Searching crystals of two elements for a target density

Among 14 crystals of two elements, I search for a density of 13.92 g/cm³ within 0.40 g/cm³, using PBE in CP2K for one candidate after another.

Each candidate's mean atomic mass is known beforehand and appears below.

| candidate | structure | mean atomic mass (u) |
|---|---|---|
| AlSb | zinc blende | 74.37 |
| AlAg | R-3m | 67.43 |
| GeTe | rock salt | 100.11 |
| ZrO | rock salt | 53.61 |
| Li2Pd | P6/mmm | 40.10 |
| Ti5S8 | C2/m | 38.14 |
| TaCo | WC type | 119.94 |
| SrHf7 | Pmm2 | 167.13 |
| MgAg3 | Cmmm | 86.98 |
| ZrRh | CsCl type | 97.07 |
| Ga2O3 | R-3 | 37.49 |
| IrRu5 | R32 | 116.26 |
| W3Mo | Fm-3m | 161.87 |
| TaNi2 | I4/mmm | 99.45 |

Among crystals of two elements, those with a higher mean atomic mass have mostly shown a higher density in earlier results. I relied on this when selecting candidates.

Starting with AlAg, I obtain a density of 6.61 g/cm³.

The last result falls short, so I turn to W3Mo, whose mean atomic mass of 161.87 u is higher. This gives 16.82 g/cm³.

Drawing a straight line through the last two results, I expect the target at a mean atomic mass of about 135.05 u. TaCo, with 119.94 u, is nearest and gives 13.67 g/cm³.

With this result, the search is complete. This is the crystal I was after.